### Selecting the strain along [1-100] under uniaxial stress for a given density in LiAg2 (P-62m)

The question considered here is which strain along [1-100] under uniaxial stress brings the density of LiAg2 (P-62m) to 7.46 g/cm³, to within 0.01 g/cm³. It is answered by calculations in GPAW with PBE. Runs were possible at -3.6, -2.4, -1.2 and 0 % only, and the discussion below is confined to these settings.

The first calculation, at 0 %, gives 7.39 g/cm³. At -1.2 %, the calculation gives 7.43 g/cm³. This setting was selected because the preceding value was too low and because stretching a crystal usually lowers its density. A linear estimate based on the last two runs places the target near -2.1 %. The closest setting that can be used is -2.4 %, and there the result is 7.46 g/cm³. With this result, the target of 7.46 g/cm³ is met within the tolerance, and the search concludes after three runs.

For reference, the following table lists every run in the sequence in which it was performed.

```
strain (%)	density (g/cm³)
0	7.39
-1.2	7.43
-2.4	7.46
```